### Tuning the basal-plane thermal expansion coefficient at 300 K of MoP (WC type) by pressure

The basal-plane thermal expansion coefficient at 300 K of MoP (WC type) is to be brought to 8.3 ×10⁻⁶/K, within 0.1 ×10⁻⁶/K, by choosing the pressure. The calculations use UPET 0.3.1 with PET-OMAD-S. Calculations can be done at 0, 2, 4, 6 and 8 GPa and at no other setting.

The first value, obtained at 0 GPa, is 8.6 ×10⁻⁶/K. A value that is too high at the outermost setting leaves a single direction open. The search therefore continues with 2 GPa and obtains 8.3 ×10⁻⁶/K. With this value the target of 8.3 ×10⁻⁶/K is met, and no further run is needed.